At which biaxial strain in the (001) plane does the volume per atom of Ti2NiPtSi4 (Pm) come to 14.028 Å³, within 0.010 Å³? This is determined with LDA in VASP 6.6.1. Calculations are available for -1, -0.5, 0, +0.5 and +1 % only.

The search is started at 0 %, which gives 14.161 Å³. So far the value is too high. -0.5 % is tried next, since stretching a crystal usually gives it more volume. It gives 14.093 Å³. A straight line through the last two runs reaches the target at about -0.98 %. The nearest available setting, -1 %, gives 14.029 Å³. The target is thus met within the tolerance after three runs.